To find which of 12 crystals that contain fluorine has a formation energy of -2.774 eV/atom, within 0.100 eV/atom, we run PBEsol calculations in ABINIT on one candidate at a time.

Earlier calculations give the volume per atom of each candidate:

```
candidate,volume per atom (Å³)
NaF (rock salt),12.4
InCuNF (P3m1),15.2
KSnF3 (cubic perovskite),20.1
NaMgF3 (cubic perovskite),12.0
CsWN2F (P4/mmm),14.3
KWN2F (P4/mmm),13.0
KMgF3 (cubic perovskite),12.8
Cs2PbClF6 (Fm-3m),22.4
CsPbF3 (cubic perovskite),22.4
AlCuNF (P3m1),11.7
Li2LuYF8 (I-4),11.6
Na5Li3F8 (I4/mmm),10.9
```

Earlier results show a rule for crystals that contain fluorine: if the volume per atom is larger, the formation energy is mostly higher too. The choice follows this rule. Starting with KSnF3, we get a formation energy of -2.377 eV/atom. Since the value is too high, the next candidate has a smaller volume per atom: InCuNF with 15.2 Å³, giving -0.464 eV/atom. InCuNF does not follow the rule of thumb, since its result is further from the target. So volume per atom is only a rough guide, and the search continues. To come down, we choose Na5Li3F8, whose volume per atom is smaller, at 10.9 Å³. Its result is -2.775 eV/atom. This crystal meets the target within the tolerance, and the search ends after three runs.